The goal is to find, among 10 silicon-doped crystals that contain germanium, one with a change in volume per atom of -0.46 % to within 0.03 %. We compute the change in volume per atom candidate by candidate, using PET-OMAD-S in UPET 0.3.1.

Here is the distance to the site's neighbours for every candidate, taken from earlier calculations:

| candidate | crystal structure | defect | mean distance to neighbours (Å) |
|---|---|---|---|
| ZnGeO3 | R-3 | Si-doped, cell of 40 atoms | 1.81 |
| LiBe2GePb | P4/nmm | Si-doped, cell of 30 atoms | 2.33 |
| GeO2 | P4_2/mnm | Si-doped, cell of 24 atoms | 1.81 |
| YCo2Ge2 | I4/mmm | Si-doped, cell of 25 atoms | 2.30 |
| Ge3C5 | P-43m | Si-doped, cell of 64 atoms | 1.89 |
| ZrCo6Ge6 | P6/mmm | Si-doped, cell of 39 atoms | 2.36 |
| BaMgAgGe2 | I-4m2 | Si-doped, cell of 25 atoms | 2.64 |
| Ti4AlGeC2 | P-6m2 | Si-doped, cell of 32 atoms | 2.87 |
| YAl2Ge2 | P-3m1 | Si-doped, cell of 30 atoms | 2.50 |
| Cu2HgGeS4 | Pmn2_1 | Si-doped, cell of 32 atoms | 2.16 |

Here is what guides the choice: among silicon-doped crystals that contain germanium, a larger distance to the site's neighbours mostly goes with a larger change in volume per atom, going by earlier results.

Our first calculation is for Si-doped Ti4AlGeC2, which comes to -0.42 %.

The value is too high. A crystal with a smaller distance to the site's neighbours is taken next, Si-doped BaMgAgGe2 (2.64 Å), and gives -0.47 %.

So this is the crystal we were looking for.